### Finding the thickness of a film with (10-10) faces that gives CdS (wurtzite) a target minimum direct gap

The question here is at which thickness of a film with (10-10) faces the minimum direct gap of CdS (wurtzite) reaches 1.43 eV, within 0.03 eV, and we answer it with PBEsol calculations in Quantum ESPRESSO. Runs are only possible at the following settings: 3.6, 7.2, 10.7 and 14.3 Å.

A first run at 14.3 Å comes out at 1.31 eV.

Since the extreme setting we began with gave a value that was too low, the search could only proceed in one direction. Running 10.7 Å next gave 1.41 eV. This lies within the tolerance of the target, so the search ends here, after two runs.